We look for the thickness of a film with (0001) faces that brings the surface energy of Te (P3_121) to 0.339 J/m², allowing a deviation of 0.008 J/m². Each run uses PET-MAD-S 1.6 in UPET. Calculations can only be carried out at the following settings: 6, 9.9, 13.9 and 17.9 Å.

Starting at 13.9 Å, we obtain 0.500 J/m². The value is above the target. With only one run, the direction is not yet known, so we try 6 Å as well and obtain 0.338 J/m². The search is therefore complete after two runs, with the result within the tolerance.